The volume per atom of Al2Ga2SbN3 (Pm) is to be brought to 14.25 Å³, within 0.02 Å³. The required biaxial strain in the (001) plane is found by runs with PBEsol, done in VASP 6.6.1. No settings other than -2.25, -1.5, -0.75 and 0 % can be used for the runs.

The starting point is 0 %. There, 14.64 Å³ is found. -1.5 % is chosen next. The reason is that the current value is too high and stretching a crystal usually gives it more volume. The run at -1.5 % gives 14.39 Å³.

A straight line through the last two runs reaches the target at about -2.34 %. The nearest available setting is -2.25 %. It gives 14.25 Å³. The result is close enough to 14.25 Å³, and the search is complete.